**Finding the biaxial strain in the (010) plane that gives LaMnSi2 (Cmcm) a chosen in-plane stress**

We seek the biaxial strain in the (010) plane at which LaMnSi2 (Cmcm) has an in-plane stress of -2.653 GPa, to within 0.500 GPa, and determine it with PBEsol calculations in the unnamed plane-wave code. For this question the available settings are -2, -1, +1 and +2 %, and the answer must be drawn from among them.

A first calculation at +2 % yields 4.239 GPa.

It helps here to recall that more stretching needs more tensile stress. The value obtained so far is too high, so the next run uses -1 %, on the side this indicates, and yields -2.377 GPa. This is close enough to the target, and no further run is needed.